We search 11 crystals of space group I4/m for a maximum zone-centre phonon frequency without LO shift of 768.1 cm⁻¹, allowing 7.0 cm⁻¹. The candidates are calculated one after another with PBE, using the unnamed code. The following table gives the known mean atomic mass for each candidate.

```
candidate  mean atomic mass (u)
Sr2ZrRuO6                  46.4
Zr4HfO10                   46.9
Sr2RuSnO6                  49.1
Sr2HfRuO6                  55.1
Ga2Te5                    111.1
B2Te5                      94.2
Ba2CaMoO6                  50.7
Sr2TiRuO6                  42.0
TaSn2SbO6                  63.6
Sr2MgWO6                   47.9
ZrTiPb2O6                  64.9
```

Among crystals of space group I4/m, a higher mean atomic mass mostly goes with a lower maximum zone-centre phonon frequency without LO shift, according to earlier results. We use this to choose the next candidate. For the first candidate, Zr4HfO10, the calculation gives 638.9 cm⁻¹. This is too low, so the next candidate should have a lower mean atomic mass: Sr2TiRuO6, with 42.0 u. It gives 763.0 cm⁻¹. The search is therefore complete after two runs, and this crystal is the answer.